**ZnBeS2 (P3m1): the strain along [0001] under uniaxial stress needed for a target band gap**

This search finds the strain along [0001] under uniaxial stress that gives ZnBeS2 (P3m1) a band gap of 2.960 eV, within 0.009 eV. Each run is an LDA calculation in GPAW. Calculations are available only at -2, -1, 0, +1 and +2 %.

At 0 %, the first run yields 2.879 eV. The value lies below the target. With one point the direction is unknown, so a second run follows at +2 %, giving 2.779 eV. The linear estimate from the last two runs is about −1.6 %. The closest setting available is −2 %, which gives 2.962 eV. This matches the target within the tolerance. The search ends here, after three runs.